Searching crystals that contain germanium for a target band gap

We calculate the band gap of 12 crystals that contain germanium one after another, with r2SCAN+rVV10 in the unnamed code, until one lands within 0.08 eV of 0.64 eV.

Each candidate already has a calculated mean nearest-neighbour distance. The values are these:

\begin{tabular}{lr}
\hline
candidate & mean nearest-neighbour distance (Å) \\
\hline
Si2Ge (I-4m2) & 2.375 \\
GeSnTe (P2\_1/m) & 2.661 \\
HfGe5N4O6 (Cm) & 1.897 \\
GeBiSbTe4 (R3m) & 2.992 \\
GeBiSb3Se7 (P3m1) & 2.822 \\
Ge2SeS (P1) & 2.457 \\
MgGe5O6 (Pmm2) & 1.951 \\
GePb5C4 (R3m) & 2.333 \\
GeSnTeSe (Pm) & 2.702 \\
Si3GeSnC3 (P3m1) & 1.991 \\
SiGePb2N4 (P3m1) & 1.922 \\
Si6GeC7 (R3m) & 1.889 \\
\hline
\end{tabular}

For crystals that contain germanium, earlier results link a larger mean nearest-neighbour distance to a smaller band gap in most cases. The search uses this to pick candidates.

For Ge2SeS, the first candidate, the calculation gives 1.16 eV. The result exceeds the target. We move to a larger mean nearest-neighbour distance and pick GeSnTeSe (2.702 Å), which gives 0.58 eV. After two runs, GeSnTeSe gives 0.58 eV and meets the target of 0.64 eV.